To find which of 12 films with (11-20) faces has an electron affinity of 1.893 eV, within 0.100 eV, we run revPBE calculations in GPAW on one candidate at a time. The structures themselves were relaxed with PBE, not with the method used for the values.

Each candidate's band gap is known from earlier calculations and is shown below.

```
candidate	crystal structure	film	band gap (eV)
Zn6Cd2TeS7(11-20)	–	8 Å, Te at the surface	2.322
BeTe(11-20)	wurtzite	14.0 Å	3.381
ZnCdTe2(11-20)	R3m	9.0 Å	1.654
InBP2(11-20)	R3m	7.4 Å	0.616
Cs2O(11-20)	R-3m	10.7 Å	0.619
AlGaSbP(11-20)	P3m1	6.2 Å	0.566
BaSrF4(11-20)	R-3m	8.6 Å	5.403
GaInAsN(11-20)	P3m1	5.6 Å	0.293
MgPbSeS(11-20)	R3m	8.1 Å	2.000
GaInAsP(11-20)	R3m	8.3 Å	1.282
Y2Al2SeO5(11-20)	–	11 Å, Se at the surface	2.836
ZnCdSeS(11-20)	P3m1	4.1 Å	2.558
```

Earlier results for films with (11-20) faces show that those with a larger band gap mostly have a smaller electron affinity. We use this to guide the choice.

Candidate one is MgPbSeS(11-20), and its electron affinity is 3.082 eV. Too high. We pick a crystal with a larger band gap, Y2Al2SeO5(11-20) (2.836 eV), and get 4.060 eV. The rule of thumb fails for Y2Al2SeO5(11-20): its result moved away from the target. The band gap is not the whole story, so we go on. Since the value is too high, the next candidate has a larger band gap: BaSrF4(11-20) with 5.403 eV, giving 0.889 eV. The result is below the target, so we move to a smaller band gap. The crystal BeTe(11-20), at 3.381 eV, gives 1.929 eV. This crystal meets the target within the tolerance, and the search ends after four runs.